## NaCa2LaTi4O12 (P-42m): finding the biaxial strain in the (100) plane that gives a chosen density

For NaCa2LaTi4O12 (P-42m), the aim is a density of 4.42 g/cm³ within 0.01 g/cm³. The biaxial strain in the (100) plane is varied, and each setting is calculated with PBE in the unnamed plane-wave code. Only the settings -0.8, 0, +0.8 and +1.6 % were available for the runs.

We begin at 0 %, which yields 4.47 g/cm³.

Because stretching a crystal usually lowers its density, a result that is too high tells us which side of the range to try next. We therefore choose +1.6 % and obtain 4.38 g/cm³.

A straight line through the last two runs reaches the target at about +0.89 %. The nearest available setting is +0.8 %, which gives 4.42 g/cm³.

Since this matches the target of 4.42 g/cm³ within the tolerance, no further runs are needed.